### Screening of crystals that contain hafnium for a target formation energy

To identify which of 13 crystals that contain hafnium reaches a formation energy of -1.3825 eV/atom within 0.1000 eV/atom, the formation energy is calculated candidate by candidate with PBE as implemented in VASP.

The mean atomic mass is already known for each candidate and is listed in the following table.

```json
[
  {"candidate": "ZrHfTiN3", "structure": "P-6m2", "mean atomic mass (u)": 60},
  {"candidate": "HfNbSiGeO8", "structure": "Cm", "mean atomic mass (u)": 42},
  {"candidate": "HfGeSn2O8", "structure": "Immm", "mean atomic mass (u)": 51},
  {"candidate": "HfVN2", "structure": "P3m1", "mean atomic mass (u)": 64},
  {"candidate": "Hf2MnZnO6", "structure": "R3", "mean atomic mass (u)": 57},
  {"candidate": "HfIn3N4", "structure": "Pm-3m", "mean atomic mass (u)": 72},
  {"candidate": "Sr4ZrHfO8", "structure": "P2/m", "mean atomic mass (u)": 53},
  {"candidate": "HfMoN2", "structure": "P3m1", "mean atomic mass (u)": 76},
  {"candidate": "ScHfCo2", "structure": "P4/mmm", "mean atomic mass (u)": 85},
  {"candidate": "Zr2HfTiO8", "structure": "C222", "mean atomic mass (u)": 45},
  {"candidate": "HfAlCo", "structure": "Amm2", "mean atomic mass (u)": 88},
  {"candidate": "Zr2HfN3", "structure": "P2/m", "mean atomic mass (u)": 67},
  {"candidate": "Hf2VNi7", "structure": "P-1", "mean atomic mass (u)": 82}
]
```

Earlier results for crystals that contain hafnium show that those with a higher mean atomic mass mostly have a higher formation energy. This trend was used to guide the choice of candidates.

A value of -0.4064 eV/atom is found for the first candidate, ScHfCo2. This result is too high, so a crystal with a lower mean atomic mass is taken next: HfIn3N4, with a mean atomic mass of 72 u. It gives -0.0690 eV/atom. The result for HfIn3N4 moved away from the target, contrary to the rule of thumb, so the mean atomic mass alone does not decide the outcome. The search is nevertheless continued. To lower the result, a crystal with a lower mean atomic mass is selected: Sr4ZrHfO8 (53 u). Its calculation yields -3.1475 eV/atom. A straight-line estimate through the latest two results gives a mean atomic mass of about 64 u. Of the candidates not yet calculated, HfVN2 lies nearest, at 64 u, and yields -1.3279 eV/atom. At -1.3279 eV/atom, HfVN2 lies within the tolerance, and four runs were required to find it.